The aim of this search is to find which of 16 crystals that contain tellurium has an effective electron mass of 0.22 mₑ, within 0.01 mₑ. The effective electron mass is calculated with PBEsol in the unnamed plane-wave code for one candidate at a time. For each candidate, the minimum direct gap is already known from earlier calculations. These values are listed below.

| candidate | minimum direct gap (eV) |
|---|---|
| Sc2TeS2 (Immm) | 1.079 |
| Mg2Zn3TeSe4 (R3m) | 0.506 |
| CaGaInTe4 (I-4) | 0.784 |
| LaBiTeO2 (I4mm) | 1.251 |
| Mg2TeSe (P-6m2) | 1.318 |
| In2CdTe4 (I-4) | 0.805 |
| Mg2Zn2CdTe5 (Imm2) | 1.365 |
| Zn6TeSe3S2 (P2) | 0.482 |
| BaNa2SiTe4 (I-42m) | 0.963 |
| Ag2SiTe3 (Cmc2_1) | 0.521 |
| Zn5Te3S2 (R3m) | 0.298 |
| TeSeO6 (R-3) | 1.165 |
| GaCuTe2 (I-42d) | 0.341 |
| Na2LiCuTe2 (P-6m2) | 0.720 |
| Be4CdTe5 (I-4m2) | 1.639 |
| Mg2Cd2Te3Se (C2) | 1.367 |

Among crystals that contain tellurium, earlier results show that those with a larger minimum direct gap mostly also have a larger effective electron mass. This trend guided the choice of candidates.

For Be4CdTe5, the first candidate, the effective electron mass is 0.38 mₑ.

With the result too high, TeSeO6 is chosen next for its smaller minimum direct gap of 1.165 eV. It gives 0.44 mₑ.

The calculation for TeSeO6 departs from the expected trend and moves away from the target. This indicates that other factors besides the minimum direct gap play a part. The search continues with the remaining candidates. Since the result lies above the target, the next candidate should have a smaller minimum direct gap. This is Ag2SiTe3, with 0.521 eV, and its calculation gives 0.07 mₑ.

A linear estimate from the two most recent results places the target near a minimum direct gap of 0.782 eV. Among the crystals left, CaGaInTe4, with 0.784 eV, is closest and yields 0.22 mₑ.

This crystal is therefore the one that was sought, found after four runs.